The question was at which pressure the volume per atom of ZnIn2SnO6 (P-6m2) comes to 12.1 Å³, within 0.1 Å³. I answered it by calculations with LDA in CP2K. Please keep in mind that the runs are restricted to 0, 5, 10 and 15 GPa.

The first run, at 0 GPa, gave 12.4 Å³.

With the result too high, I relied on the fact that pressure lowers the volume per atom. That points towards 5 GPa, which gave 12.1 Å³. As this is within the tolerance, no further runs were needed. The search took two runs in total.